Selecting from crystals that contain zirconium by band gap

Runs with PBE in CP2K 2026.2 are used to find a crystal with a band gap of 2.771 eV, within 0.200 eV. There are 8 crystals that contain zirconium to choose from, and they are calculated one at a time. Atomic positions and cells were relaxed beforehand with PBEsol.

For every candidate, the mean atomic mass is already known. It is given in the table below.

```json
[
  {"candidate": "Zr3Al (Pm-3n)", "mean atomic mass (u)": 75.2},
  {"candidate": "Sr2ZrPbO6 (Fm-3m)", "mean atomic mass (u)": 57.0},
  {"candidate": "BaCaZr2O6 (I-42m)", "mean atomic mass (u)": 45.6},
  {"candidate": "ZrSiPb2O6 (P4mm)", "mean atomic mass (u)": 63.0},
  {"candidate": "ZrPdSn (half-Heusler)", "mean atomic mass (u)": 105.5},
  {"candidate": "ZrSi4GeN8 (Pm)", "mean atomic mass (u)": 27.7},
  {"candidate": "ZrHfSi2O8 (I-4)", "mean atomic mass (u)": 37.8},
  {"candidate": "ZrSiO4 (C2/m)", "mean atomic mass (u)": 30.6}
]
```

For crystals that contain zirconium, earlier results link mean atomic mass and band gap. A higher value of one mostly comes with a lower value of the other. The choice of candidates follows this.

The search starts with ZrSiPb2O6. The result is 2.085 eV.

Too low a value calls for a lower mean atomic mass. The next candidate is Sr2ZrPbO6, at 57.0 u. The result is 2.738 eV.

This is within the tolerance. This crystal is the one sought.